Using PBEsol in VASP, we calculate the lattice parameter a of 13 crystals with the half-Heusler structure that contain lead one at a time until one comes to 6.362 Å, within 0.050 Å.

Each candidate comes with a known mean atomic mass, as listed below.

```
candidate  mean atomic mass (u)
LiTbPb                   124.36
YAuPb                    164.36
NbRhPb                   134.34
NiPbC                     92.63
MnCoPb                   107.02
NbCoPb                   119.68
CdPtPb                   171.56
YGaPb                    121.94
HfPdPb                   164.04
PtSiPb                   143.46
PbICl                    123.18
YCdPb                    136.17
PbHF                      75.74
```

Earlier results for crystals with the half-Heusler structure that contain lead show that those with a higher mean atomic mass mostly have a larger lattice parameter a, and we use this to guide the choice.

1. Starting with PtSiPb, we get 6.295 Å.
2. To bring the result up, we choose YAuPb, whose mean atomic mass is higher at 164.36 u. The calculation gives 6.736 Å.
3. That is too high, so next comes a crystal with a lower mean atomic mass: HfPdPb, whose mean atomic mass is 164.04 u. It gives 6.361 Å.

HfPdPb meets the target with 6.361 Å, after three runs.